Screening crystals that contain sulfur by longitudinal speed of sound

The target is a longitudinal speed of sound of 3.52 km/s, within 0.07 km/s, among 16 crystals that contain sulfur. Each candidate's longitudinal speed of sound is calculated in turn with rev-vdW-DF2 in CP2K 2026.2. Each candidate's mean atomic mass is known beforehand and listed here.

```
candidate  structure  mean atomic mass (u)
HfSnTe2S2       Imma                 102.8
ZnCd3Se3S        R3m                  83.9
CdHgS2          P3m1                  94.3
RuS2            Pa-3                  55.1
Hg2SeS         P-4m2                 128.1
CdS        rock salt                  72.2
Ge2SeS            Pm                  64.1
Ge4SeS3          R3m                  58.2
Zn2SeS         P-4m2                  60.4
PbS        rock salt                 119.6
Ge2TeS        P4/mmm                  76.2
GeSnS2           R3m                  63.9
PbS        NiAs type                 119.6
Pb2TeS        P4/mmm                 143.5
Pb4Te3S        Pm-3m                 155.5
GeS              R3m                  52.3
```

The choice of candidates rests on earlier results for crystals that contain sulfur: those with a higher mean atomic mass mostly have a lower longitudinal speed of sound. First candidate: Zn2SeS, giving 4.73 km/s. Too high. I moved to a higher mean atomic mass with HfSnTe2S2 (102.8 u), which gives 3.05 km/s. A straight line through the last two results puts the target at a mean atomic mass of about 90.9 u. Of those left, CdHgS2 comes nearest (94.3 u), and it gives 3.50 km/s. That meets the target of 3.52 km/s, and the search stops after three runs.